Search over biaxial strain in the (0001) plane for a target density in TaNb2CN2 (P3m1)

We asked at which biaxial strain in the (0001) plane the density of TaNb2CN2 (P3m1) reaches 10.01 g/cm³, to within 0.01 g/cm³, and answered this with MACE-MPA-0 calculations in MACE. Runs could be performed only at 0, +0.5, +1 and +1.5 %.

Starting at 0 %, we obtain 10.07 g/cm³. Our value is too high. We know that stretching a crystal usually lowers its density, so the next setting to try is +0.5 %, and it yields 10.00 g/cm³. This is within the tolerance, so the search is complete. Interpolation between the runs suggests that the value equals 10.01 g/cm³ at about +0.429 %.